We looked for the share of Ti replaced by Hf at which the density of TiO2 (I4_1/amd) comes to 8.509 g/cm³, allowing a tolerance of 0.200 g/cm³. Each run used PBEsol in Quantum ESPRESSO. Calculations are available only at the following settings: 0, 25, 50, 75 and 100 %.

The search begins at 75 %, which gives 7.497 g/cm³. Too low so far, and one point is not enough to choose a direction. The second run, at 50 %, gives 6.419 g/cm³. A straight-line estimate through the last two runs lands at about 98 %. Since 100 % is the nearest available setting, that was run next, giving 8.476 g/cm³. The run at 100 % gives 8.476 g/cm³, which lies within tolerance of the target, so the search stops after three runs.

All runs mentioned so far are collected in the following table, in the order they were carried out.

| share replaced (%) | density (g/cm³) |
|---|---|
| 75 | 7.497 |
| 50 | 6.419 |
| 100 | 8.476 |